The question is which biaxial strain in the (001) plane gives FeRh (CsCl type) a volume per atom of 13.497 Å³, with a tolerance of 0.007 Å³. Runs with PET-OMat-S in UPET settle it. Our calculations admit no settings other than -4.5, -3, -1.5 and 0 %.

We begin at 0 % and obtain 13.535 Å³. The value so far is too high. Since stretching a crystal usually gives it more volume, the next run moves to -3 %, which gives 13.440 Å³. Drawing a straight line through the last two results, we expect the target at about -1.2 %. The nearest setting we can use is -1.5 %, which yields 13.499 Å³. The value falls within the tolerance, which concludes the search.